We look for the strain along [001] under uniaxial stress that brings the band gap of Rb2Mg2BiSb (P4mm) to 0.912 eV, allowing a tolerance of 0.010 eV. The calculations use G0W0@PBE in ABINIT. Structural relaxation was carried out earlier with PBE and not repeated for these calculations. Since calculations could be done at -2, -1, 0, +1 and +2 % only, the question must be answered among these values.

We begin at 0 % and obtain 0.967 eV.

The value is above the target. With only one point we cannot tell the direction, so we try +1 % as well, which gives 0.917 eV.

This lies within the tolerance, so 0.912 eV counts as reached after two runs in total.